The target is a band gap of 2.275 eV, within 0.200 eV. The candidates are 9 sheets that contain magnesium. They are calculated one after the other with PBE+D3(BJ) in the unnamed plane-wave code.

The table lists the mean nearest-neighbour distance of each candidate from earlier calculations.

| candidate | form | mean nearest-neighbour distance (Å) |
|---|---|---|
| MgSn3O4 | 2 layers | 2.1054 |
| MgCl2 | turned 180°, Cl over Cl | 2.5061 |
| MgSn5O6 | single layer | 2.1347 |
| MgCdI4 | single layer | 2.9413 |
| MgCdCl4 | single layer | 2.5455 |
| MgAu2SiS4 | single layer | 2.2371 |
| MgSn2O3 | 2 layers | 2.1124 |
| MgTiP2S6 | single layer | 2.1600 |
| MgSbSe3 | 2 layers | 2.5607 |

Earlier results for sheets that contain magnesium show that a larger mean nearest-neighbour distance mostly goes with a larger band gap. This guides the choice among these candidates.

For the first candidate, MgSbSe3, the band gap is 0.974 eV.

This is too low. The next candidate should have a larger mean nearest-neighbour distance. MgCdI4, at 2.9413 Å, gives 2.303 eV.

Its result meets the target of 2.275 eV. This crystal is the answer.